This search finds the strain along [010] under uniaxial stress that gives ZrHfTi2Si4Ge4 (C222) a transverse strain of 0.14 %, within 0.03 %. Each run is an r2SCAN calculation in VASP 6.6.1. Calculations are available only at -1.5, -0.75, +0.75 and +1.5 %.

At +0.75 %, the first run yields -0.13 %.

The value so far is too low. Since a crystal that is stretched in one direction usually shrinks across it, the next run uses -1.5 %, which gives 0.31 %.

A straight line through the two latest results meets the target near -0.63 %, so the next run uses -0.75 % and gives 0.16 %.

This is within the tolerance, so the search ends.